**Screening crystals that contain manganese for a target net spin moment per atom**

To find which of 16 crystals that contain manganese has a net spin moment per atom of 0.29 μB within 0.07 μB, I calculated the net spin moment per atom for one candidate at a time with PBE in VASP 6.6.1. Earlier calculations give the following densities of states near the Fermi level for the candidates:

| candidate | structure | DOS within 0.2 eV of the Fermi level (states/eV per atom) |
|---|---|---|
| MnFe2Co | P2/m | 1.2 |
| MnFePdPt | P4mm | 1.1 |
| Mn6SnBi | P-6m2 | 0.8 |
| Mn2AlC2 | Cmmm | 0.7 |
| Mn3Co2Pt5 | P2/m | 0.8 |
| MnFeNiPt | Pmmm | 1.1 |
| MnNi2Ge | Heusler | 0.7 |
| SrMn2O3 | Cmmm | 0.4 |
| MnCuSe2 | P3m1 | 0.5 |
| MnCoB8 | P2/m | 0.4 |
| Sr2VMnO6 | P4/mmm | 0.2 |
| Mn2AlW | Heusler | 0.7 |
| MnCoNi3Pd3 | P4mm | 1.1 |
| MnNi2Pt | Pmmm | 1.2 |
| MnCoNiGe | F-43m | 0.9 |
| Mn2Fe3CoNi4 | P4mm | 1.1 |

Among crystals that contain manganese, a higher density of states near the Fermi level has mostly gone together with a larger net spin moment per atom in earlier results, and we can use that to pick candidates.

1. The calculation for MnFePdPt, the first candidate, gives 1.95 μB.
2. That is too high, so the next candidate should have a lower density of states near the Fermi level: Sr2VMnO6, with 0.2 states/eV per atom. It gives 0.30 μB.

So this crystal is the one, found after two runs.